Screening crystals of space group Cm for a target minimum direct gap

This search covers 9 crystals of space group Cm. The target is a minimum direct gap of 1.320 eV, within 0.040 eV. r2SCAN+D3(BJ) calculations in VASP are run for one candidate at a time.

For each candidate, the formation energy is already available from earlier calculations. These values are collected in the following table.

| candidate | formation energy (eV/atom) |
|---|---|
| GaIn3S4 | -0.7436 |
| Ga6Te2Se3S | -0.5907 |
| Al6Te2Se3S | -0.6978 |
| Mo4Se5S3 | -0.8632 |
| In6Te2Se3S | -0.5897 |
| Bi2Sb4Te9 | -0.1771 |
| WMo2Se3S3 | -0.8624 |
| SbP5 | 0.0875 |
| W4TeSe4S3 | -0.6649 |

Among crystals of space group Cm, a higher formation energy mostly goes with a smaller minimum direct gap. The search uses this rule to choose the next candidate.

We start with Bi2Sb4Te9. The calculation gives 0.417 eV. The result falls short of the target. So we choose WMo2Se3S3, whose formation energy is lower at -0.8624 eV/atom. Its result is 1.531 eV. The target is estimated at a formation energy of about -0.7326 eV/atom by a straight line through the last two points, and GaIn3S4, with -0.7436 eV/atom, is the closest remaining choice. It gives 1.285 eV. This crystal meets the requirement. The search ends after three runs.